At which biaxial strain in the (001) plane does the volume per atom of Ga2O3 (C2/m) reach 11.31 Å³, within 0.02 Å³? To answer this, we ran PBE calculations in VASP. Runs exist for 0, +1, +2 and +3 % and for no other settings.

At 0 %, the first result is 11.00 Å³. The value so far is too low. Since stretching a crystal usually gives it more volume, the next setting to try is +1 %, which gives 11.16 Å³. From the last two runs, a linear estimate gives roughly +1.9 %. The next run is at +2 %, the nearest available, and gives 11.32 Å³. That counts as a match for the target, and the search ends here after three runs.